At which biaxial strain in the (001) plane does the strain normal to the plane of BaCaTi2O6 (P4mm) reach −7.738 %, within 0.900 %? Calculations with PBE in Quantum ESPRESSO are used to find out. For this, the options are -3, -1.5, +1.5 and +3 %, with nothing outside that list.

At +1.5 %, the first result is −5.079 %.

The value so far is too high. Since a crystal that is stretched in a plane usually gets thinner across it, the next run uses +3 %, which gives −7.765 %. That is within tolerance of the target, so the search stops here after two runs.